The question was which of these 11 crystals of three elements has a density of 4.1 g/cm³, give or take 0.1 g/cm³. I ran the candidates one by one with MACE-MPA-0+D3(BJ) in MACE 0.3.16.

Each candidate's mean atomic mass was already available:

| candidate | structure | mean atomic mass (u) |
|---|---|---|
| KHF2 | I4/mcm | 19.53 |
| Sc4Al3N7 | R-3m | 25.63 |
| GaIn3N4 | P6_3mc | 58.78 |
| Ce3HfO8 | P4/mmm | 60.57 |
| HfSi2N4 | Imma | 41.53 |
| ScAlO3 | Cm | 23.99 |
| Y3Si6N11 | P4bm | 29.47 |
| Al6GaSb7 | R3m | 77.42 |
| RbAsO2 | Pbcm | 48.10 |
| GePbAs2 | Cm | 107.42 |
| NaTaO3 | Cmcm | 50.39 |

I chose by mean atomic mass. In earlier results for crystals of three elements, crystals with a higher mean atomic mass mostly have a higher density.

1. First up was GePbAs2. The result was 7.0 g/cm³.
2. The result was above the target. So I went to a lower mean atomic mass and chose Ce3HfO8 (60.57 u). That gave 7.9 g/cm³.
3. With Ce3HfO8 the result moved the wrong way. So mean atomic mass isn't the only factor. I continued from there. Since the value is above the target, KHF2 follows, with its lower mean atomic mass of 19.53 u. It gives 2.3 g/cm³.
4. A straight line through the two latest results hits the target at a mean atomic mass of about 32.72 u. The best match left is Y3Si6N11, at 29.47 u, and it gave 4.2 g/cm³.

That matches 4.1 g/cm³ within the tolerance. This is the one. It took four runs.